## A target minimum direct gap among crystals that contain niobium

The task is to find which of 16 crystals that contain niobium has a minimum direct gap of 2.2 eV, within 0.1 eV. The minimum direct gap is calculated for one candidate at a time, with PBE in GPAW.

For each candidate, the mean atomic mass is known in advance, as the following table shows.

\begin{tabular}{lrr}
\hline
candidate & structure & mean atomic mass (u) \\
\hline
YNbO4 & C2/c & 41.0 \\
Nb2O5 & Cmmm & 38.0 \\
NaNbO3 & Amm2 & 32.8 \\
YNbO4 & P2/c & 41.0 \\
BaTa2Nb2O11 & R-3m & 53.8 \\
YNbSi2O8 & I-4 & 30.5 \\
LiNbO3 & R3c & 29.6 \\
NaNbO2 & P6\_3/mmc & 37.0 \\
NbFeSb & half-Heusler & 90.2 \\
NaNbSb2O6 & P4mm & 45.5 \\
YMg4NbO8 & I-4 & 29.1 \\
NbAlO4 & P2\_1/c & 30.6 \\
Ta2NbPO10 & Pm & 46.1 \\
NbCoPb & half-Heusler & 119.7 \\
TaNbAs2O10 & Pm & 41.7 \\
Mg4ScNbO8 & I-4 & 25.9 \\
\hline
\end{tabular}

Earlier results for crystals that contain niobium show that those with a higher mean atomic mass mostly have a smaller minimum direct gap, and we use this to guide the choice of the next candidate. The search starts with NaNbSb2O6, for which the result is 1.3 eV. As this falls short, the next choice is Mg4ScNbO8, whose mean atomic mass of 25.9 u is lower, and its result is 3.6 eV. Drawing a straight line through the last two results, we expect the target near a mean atomic mass of 37.8 u. The closest remaining candidate is Nb2O5 (38.0 u), which yields 2.2 eV. The search is thus finished after three runs, since this crystal is the one we set out to find.